Which of 10 crystals that contain iron has a density of states near the Fermi level of 0.68 states/eV per atom, to within 0.02 states/eV per atom? To answer this, the density of states near the Fermi level is calculated with PBE in Quantum ESPRESSO 7.5 for one candidate at a time.

For each candidate, the mean atomic mass is already available and is listed below.

| candidate | structure | mean atomic mass (u) |
|---|---|---|
| FeNi2Pt | R-3m | 92.1 |
| FeRuBi2O6 | R3 | 67.1 |
| FeNi2Pt | P-6m2 | 92.1 |
| MgFeO2 | R-3m | 28.0 |
| Fe3Ni2 | I4/mmm | 57.0 |
| FeSb2 | Pnnm | 99.8 |
| Ca2TaFeO6 | P4/mmm | 41.3 |
| Fe3Co2Pt | P4/mmm | 80.1 |
| BiFeO3 | cubic perovskite | 62.6 |
| Fe3Se4 | C2/m | 69.1 |

In earlier results for crystals that contain iron, the mean atomic mass and the density of states near the Fermi level mostly rise together, those with a higher mean atomic mass having a higher density of states near the Fermi level. This serves as a guide to the choice.

The first candidate is FeSb2, for which the density of states near the Fermi level comes out as 0.81 states/eV per atom.

Since the value exceeds the target, the next candidate should have a lower mean atomic mass. The choice falls on FeNi2Pt (R-3m) (92.1 u), which gives 1.05 states/eV per atom.

Against the expected tendency, FeNi2Pt (R-3m) lies further from the target than before. The mean atomic mass evidently does not determine the outcome on its own, and the search proceeds. Being too high, this value points to a crystal with a lower mean atomic mass. Fe3Ni2, with 57.0 u, is calculated next and gives 0.63 states/eV per atom.

A straight line through the preceding two results meets the target at a mean atomic mass of approximately 61.2 u. The candidate closest to this is BiFeO3, with 62.6 u, and it yields 0.50 states/eV per atom.

With BiFeO3, the result moves away from the target, in contrast to what the rule of thumb suggests. Since the mean atomic mass is clearly not decisive by itself, the search is continued. Since the value falls short of the target, the next candidate should have a higher mean atomic mass. The choice falls on Fe3Co2Pt (80.1 u), which gives 0.68 states/eV per atom.

This crystal thus satisfies the criterion, and the search ends here.